**Finding the share of O replaced by Se that gives Ta2O5 (Cmmm) the wanted lattice parameter c**

For Ta2O5 (Cmmm), we search for the share of O replaced by Se that gives a lattice parameter c of 3.8182 Å within 0.0030 Å, calculating each setting with HISS in the unnamed code. Keep in mind that calculations are available only at 0, 2, 3.33 and 5 %, so the answer has to be one of these settings.

At 3.33 %, the first calculation yields 3.8063 Å. The result falls short of the target. A second point is needed to see the trend, and at 2 % we find 3.8174 Å. This meets the target of 3.8182 Å within the tolerance, so no further runs are needed.